### A search among sheets that contain manganese for a prescribed ionisation energy

Among 12 sheets that contain manganese, one with an ionisation energy within 0.050 eV of 4.486 eV is sought. Calculations are performed with PBEsol in VASP for a single candidate at a time.

The mean nearest-neighbour distance of each candidate is known from earlier calculations and is listed below.

\begin{tabular}{lr}
\hline
candidate & mean nearest-neighbour distance (Å) \\
\hline
MnCdBr2Cl2 & 2.603 \\
MnCdBr4 & 2.684 \\
MgMnBr4 & 2.659 \\
MnBiSbSe4 & 2.745 \\
MnBi2S4 & 2.649 \\
MnCdCl4 & 2.536 \\
MnCdBr3Cl & 2.628 \\
TiMnCl6 & 2.359 \\
MnBiSbS4 & 2.625 \\
MnNiCl4 & 2.397 \\
MnBi2Se4 & 2.767 \\
MnBiSbTe4 & 2.934 \\
\hline
\end{tabular}

Among sheets that contain manganese, a larger mean nearest-neighbour distance has in earlier results mostly gone with a lower ionisation energy, and the selection is guided accordingly.

The first candidate is MnBi2Se4, with a calculated ionisation energy of 5.144 eV. The value is above the target. A larger mean nearest-neighbour distance is therefore sought, and MnBiSbTe4 (2.934 Å) is calculated next, giving 4.494 eV. The search among the crystals is therefore complete, with this crystal meeting the target of 4.486 eV.